The aim is to set the pressure so that MgAg (CsCl type) reaches a mean nearest-neighbour distance of 2.8396 Å, to within 0.0080 Å. Calculations with PBE in Quantum ESPRESSO are used for this. Runs are only possible at 0, 4, 8, 12 and 16 GPa.

At 0 GPa, the starting point, the value is 2.8881 Å. The current value is too high. It is known that pressure usually brings the atoms closer together. This points towards 4 GPa, which gives 2.8362 Å.

That is close enough to 2.8396 Å. The search stops after two runs. Between the runs, interpolation gives about 3.74 GPa for exactly 2.8396 Å.